Finding the shear strain between [100] and [001] that gives TiAl4Ni (Amm2) the desired mean nearest-neighbour distance

At which shear strain between [100] and [001] does the mean nearest-neighbour distance of TiAl4Ni (Amm2) come to 2.5823 Å, within 0.0010 Å? The question was answered with PET-OMat-S calculations carried out in UPET. Runs are available at 0, +1.5, +3 and +4.5 % and at no other settings, which means the setting in question can only be one of these.

The initial run is made at 0 % and gives 2.5974 Å. With the first run placed at an extreme setting and its result too high, the remaining choices all lay on one side of it. The search therefore continued with +3 %, and the result there was 2.5819 Å. That is close enough to 2.5823 Å to fall within the tolerance, and no further runs were needed. Interpolated between the runs, the setting for exactly 2.5823 Å comes to about +2.92 %.